A target transverse speed of sound among crystals that contain gallium

Target: a transverse speed of sound of 2.40 km/s, within 0.04 km/s, among 13 crystals that contain gallium. Each candidate is calculated in turn using PET-MAD-S 1.6 in UPET. Each candidate's mean atomic mass is known in advance:

```
candidate   structure  mean atomic mass (u)
GaAl3As4        P-43m                    56
Al2GaInSb4      P-4m2                    91
LuAl2GaS6          R3                    49
Ga4SbAsP2        Pmm2                    67
GaIn4Sb2P3        R3m                    87
AlGaIn6P8          P1                    65
Ga2InSbAsP     Pmn2_1                    80
AlGaIn4As6       P3m1                    84
GaIn2SbAs2      I-4m2                    95
GaIn2BiSb2         Cm                   125
Al2GaP3          Imm2                    36
Ga2GeTe         I-42d                    85
GaInS3            R32                    56
```

Earlier results suggest that, within crystals that contain gallium, the transverse speed of sound is mostly lower where the mean atomic mass is higher. This informs the next choice.

The search starts with Ga4SbAsP2, which gives 2.90 km/s.

That is too high. The next candidate has a higher mean atomic mass: GaIn4Sb2P3 (87 u), which gives 2.23 km/s.

Below target. Next is Ga2InSbAsP, whose mean atomic mass is lower, at 80 u. It returns 2.50 km/s.

By a linear estimate, the target corresponds to a mean atomic mass of about 83 u. Of the remaining candidates, AlGaIn4As6 is closest at 84 u. Its result is 2.38 km/s.

The result is close enough to the target, and the search among crystals stops here.